Which of 15 crystals that contain indium has a mean nearest-neighbour distance of 2.0871 Å, within 0.0300 Å? To answer this, candidates are calculated one after another using LDA in SIESTA 5.4.2. For each candidate, the mean atomic mass is available in advance, as follows.

\begin{tabular}{lr}
\hline
candidate & mean atomic mass (u) \\
\hline
MgIn2O4 (spinel) & 45.4 \\
MgIn4CdS8 (F-43m) & 60.9 \\
InB3N4 (C2/m) & 25.4 \\
GaInTeSe (R3m) & 97.8 \\
AlGaIn4As6 (Cm) & 83.8 \\
InBAsN (Pmm2) & 53.6 \\
GaInSe2 (P-6m2) & 85.6 \\
AlIn4Sb5 (R3m) & 109.5 \\
GaInSb2Te2Se4 (Cm) & 99.9 \\
InAsO4 (Cmmm) & 42.3 \\
GaIn5P6 (P3m1) & 69.1 \\
Ga2In2AsN3 (Pmm2) & 60.8 \\
GaInSbN (R3m) & 80.1 \\
InS (Pnnm) & 73.4 \\
InAg3Se2 (Pmmm) & 99.4 \\
\hline
\end{tabular}

In earlier work on crystals that contain indium, those with a higher mean atomic mass were mostly found to have a larger mean nearest-neighbour distance. Candidates are picked with this in mind.

1. MgIn4CdS8 is taken first, and its mean nearest-neighbour distance is 2.5181 Å.
2. The result lies above the target. The next choice, InB3N4, has a lower mean atomic mass of 25.4 u and gives 1.5255 Å.
3. Drawing a straight line through the two latest results gives a mean atomic mass of about 45.5 u. MgIn2O4, with 45.4 u, is the nearest of those remaining and gives 2.0691 Å.

That matches the target of 2.0871 Å to within tolerance, so this crystal is the one sought, found after three runs.